Selecting one of the crystals that contain aluminium by its band gap

Goal: a band gap of 1.655 eV, within 0.200 eV. Candidates: 11 crystals that contain aluminium. Method: GLLB-SC in GPAW, one candidate per run. The structures used here come from an earlier relaxation with PBEsol. The mean atomic mass is already known for each candidate. The table lists it.

\begin{tabular}{lrr}
\hline
candidate & structure & mean atomic mass (u) \\
\hline
Al2AsP & P3m1 & 40 \\
Al2Ga5InN8 & I-4m2 & 39 \\
GaAlN2 & R-3m & 31 \\
Al8AsP7 & Cm & 32 \\
AlPO4 & I-4 & 20 \\
Al4Sb3P & P-43m & 63 \\
GaAl3N4 & Cm & 26 \\
InAlN2 & Pmn2\_1 & 42 \\
AlInO3 & R3c & 38 \\
SrAlGeH & P3m1 & 47 \\
AlIn2N3 & P3m1 & 50 \\
\hline
\end{tabular}

Earlier results for crystals that contain aluminium show that a higher mean atomic mass mostly goes with a smaller band gap. This guides the choice.

1. The first candidate is AlInO3. Its band gap comes out at 4.624 eV.
2. Above the target. Next candidate: AlIn2N3, with a higher mean atomic mass of 50 u. Result: 1.143 eV.
3. A straight line through the last two results puts the target at a mean atomic mass of about 48 u. Of the remaining candidates, SrAlGeH comes nearest (47 u). It gives 1.554 eV.

This is the crystal we wanted. It took three runs.